To find the thickness of a film with (001) faces at which Au (fcc) has a density of states near the Fermi level of 0.31 states/eV per atom (within 0.01 states/eV per atom), I ran PBEsol calculations in VASP 6.6.1. We can run the calculations at 4.1, 6.1, 8.2 and 10.2 Å and at no other setting.

The first run, at 10.2 Å, gives 0.26 states/eV per atom. The opening run was at the limit of the settings and gave too low a value. All other settings are therefore on the same side, and 6.1 Å came next. It returned 0.31 states/eV per atom. This is close enough to 0.31 states/eV per atom, and the search ends after two runs.